For SiGeSn (Imm2), the strain along [100] under uniaxial stress is varied until the volume per atom comes to 25.63 Å³, within 0.02 Å³. The calculations use PBEsol in GPAW. No settings other than 0, +1, +2 and +3 % can be run.

Run 1, at +1 %: 25.50 Å³. Stretching a crystal usually gives it more volume. With the value too low, +2 % is the next setting, and it yields 25.63 Å³. This matches the target within tolerance. Two runs in total.